## Finding the pressure that gives NbMoSeS3 (P3m1) a target mean nearest-neighbour distance

Using PBE+D3(BJ) in GPAW, the pressure was adjusted from run to run to bring the mean nearest-neighbour distance of NbMoSeS3 (P3m1) to 2.4399 Å, within 0.0010 Å. The available settings are limited to 0, 1.5, 3, 4.5 and 6 GPa.

At 0 GPa, the starting point, the result is 2.4526 Å.

The current value is too high, and pressure usually brings the atoms closer together. The search therefore continued with 1.5 GPa, which produced 2.4462 Å.

Drawing a straight line through the last two results puts the target near 3.0 GPa. At 3 GPa, the nearest setting available, the value is 2.4403 Å.

This meets the target within the tolerance, and the search finished after three runs.